Target volume per atom of Mg2Cu (Fddd): search over strain along [010] under uniaxial stress

The volume per atom of Mg2Cu (Fddd) is to reach 17.89 Å³, within 0.02 Å³, by choice of the strain along [010] under uniaxial stress. Runs use r2SCAN in VASP. No settings other than -2, -1, 0, +1 and +2 % are available for runs.

At 0 % the result is 17.67 Å³. The value so far is too low. Since stretching a crystal usually gives it more volume, the next run uses +1 %, which gives 17.77 Å³.

By a straight line through the last two runs, the target lies near +2.2 %. At +2 %, the nearest available setting, the result is 17.88 Å³. That is close enough to the target, so the search stops here.

The table below gives every run in order of execution.

| strain (%) | volume per atom (Å³) |
|---|---|
| 0 | 17.67 |
| 1 | 17.77 |
| 2 | 17.88 |